## Choice of pressure for a target band gap of ZnCdSeS (P3m1)

We search for the pressure that brings the band gap of ZnCdSeS (P3m1) to 0.72 eV, within 0.01 eV, using PW91 calculations in FLEUR. The calculations use structures relaxed with PBEsol. Runs can be made at 0, 2, 4 and 6 GPa and at no other settings.

A first run at 0 GPa gives 0.68 eV.

With the value of the first run too low at the extreme setting, the search can proceed in one direction only. It continues with 2 GPa, giving 0.72 eV. This lies within the tolerance, and the search is complete.